Among 14 crystals of four elements, we look for one whose mean nearest-neighbour distance equals 2.40 Å, within 0.03 Å, calculating one candidate after another with MACE-MPA-0 in MACE 0.3.16.

The following table gives the mean atomic mass of the candidates, known before the search.

```
candidate    structure  mean atomic mass (u)
La2ZrPbO6       P4/mmm                 67.22
ZnGaAgPt         F-43m                109.51
HfTiGeO6          Imm2                 43.89
Zn4CdNiAu2        R-3m                103.32
Li2Ag2BrCl3       Pmm2                 51.98
BaSn2PbO6       P4/mmm                 67.79
Hf4AlGaPt2        Pmmm                150.10
CuRu2P2I2        F-43m                 83.06
Zr4Ti3SnO16       Pmm2                 36.80
SnPbTeS             Pm                121.39
Mg2ZnCuO4       P4/mmm                 30.19
TiTaCo2Si2      Pmn2_1                 67.14
Ti3Pt3Si2Ge      P-62m                 95.29
ZnAlGaO4           I-4                 32.30
```

The choice follows a trend in earlier results for crystals of four elements: where the mean atomic mass is higher, the mean nearest-neighbour distance is mostly larger as well.

The first candidate is BaSn2PbO6, with a mean nearest-neighbour distance of 2.24 Å. The result lies below the target. We move to a higher mean atomic mass and take CuRu2P2I2 (83.06 u), which yields 2.40 Å. With this result, the crystal matches the target, and the search finishes.